This section determines the biaxial strain in the (0001) plane at which W4Te3Se5 (P3m1) has a density of 10.57 g/cm³, to within 0.03 g/cm³, using PET-OMAD-S+D3(BJ) calculations in UPET. Only a fixed set of settings could be run, namely -3.6, -2.4, -1.2 and 0 %.

A first run at 0 % resulted in 10.31 g/cm³. It is known that stretching a crystal usually lowers its density. Because the current value was too low, this pointed to −1.2 % as the next setting, and the run there gave 10.50 g/cm³. Since the value moved toward the target but fell short, I went further, to −2.4 %, and obtained 10.67 g/cm³. This search found no suitable setting. For the neighbouring settings −2.4 % and −1.2 %, the results lie on either side of 10.57 g/cm³, each outside the tolerance. I take −1.2 %, at 10.50 g/cm³, as the closest, and linear interpolation suggests about −1.7 %.